Searching crystals that contain tungsten for a given shear modulus

The question is which of 10 crystals that contain tungsten has a shear modulus of 139.9 GPa, within 4.0 GPa. I calculated the shear modulus one candidate at a time with PET-OMat-S in UPET. The table below lists the formation energy of every candidate, as known from earlier calculations.

| candidate | structure | formation energy (eV/atom) |
|---|---|---|
| Ta2W4C5N | Cm | -0.302 |
| Ti2W2Si3Ge | Pm | -0.231 |
| Ta2W4Mo | R-3m | -0.118 |
| Rh2WMo | P4/mmm | -0.172 |
| WMo | CsCl type | -0.014 |
| TiV2W | Heusler | -0.003 |
| TiW5N6 | C2/m | -0.279 |
| Pd3W3SiGe2 | P-6 | 0.024 |
| WSiGe | P4/nmm | -0.120 |
| HfTaWC3 | I4mm | -0.473 |

Among crystals that contain tungsten, a higher formation energy has mostly gone with a lower shear modulus in earlier results. I relied on that when picking candidates.

The first candidate is HfTaWC3, and its shear modulus comes out as 174.5 GPa.

This is too high, so a crystal with a higher formation energy is next: Ta2W4C5N, with -0.302 eV/atom. It gives 231.9 GPa.

That result for Ta2W4C5N goes against the trend, so the formation energy alone doesn't decide it. I continued from this point. With the value too high, the next candidate is TiV2W, with a higher formation energy (-0.003 eV/atom). It yields 32.9 GPa.

A straight line through the last two results puts the target at a formation energy of about -0.164 eV/atom. Of the candidates left, Rh2WMo comes nearest with -0.172 eV/atom, and it gives 140.9 GPa.

That matches 139.9 GPa, so this is the crystal I was after, found in four runs.